**Search among crystals that contain arsenic for a crystal with a given density**

Candidates from 11 crystals that contain arsenic are calculated one by one with r2SCAN+D3(BJ) in VASP 6.6.1 until one has a density of 4.5 g/cm³ within 0.1 g/cm³. The known mean atomic mass of the candidates is as follows:

```
candidate          mean atomic mass (u)
In2As3P4N3 (P3m1)                  51.7
ZrPtAs2Cl2 (P2/m)                  84.5
Sb4As2Te3Se (Cm)                  109.9
AsS (rock salt)                    53.5
Ga5As2P3 (R3m)                     59.1
Al2As3P4N3 (P3m1)                  37.1
Ga2As3P4N3 (P3m1)                  44.2
Al3InAs4 (P-43m)                   61.9
Ga2SbAsN2 (P3m1)                   60.7
InBAsP (R3m)                       57.9
AlInAs2 (Pmn2_1)                   72.9
```

Earlier results for crystals that contain arsenic show that those with a higher mean atomic mass mostly have a higher density, which guides the choice. In2As3P4N3 comes first and gives 3.1 g/cm³. Since the result is too low, we turn to a higher mean atomic mass and take AlInAs2 (72.9 u). It gives 4.8 g/cm³. The straight line through the last two results reaches the target near a mean atomic mass of 69.2 u. The nearest candidate left is Al3InAs4 (61.9 u), with 4.3 g/cm³. After three runs, the search (target: 4.5 g/cm³) ended without a match. The results and the guiding rule point to a mean atomic mass between 61.9 u and 72.9 u, yet no remaining candidate lies in that interval. The closest result was 4.3 g/cm³, for Al3InAs4.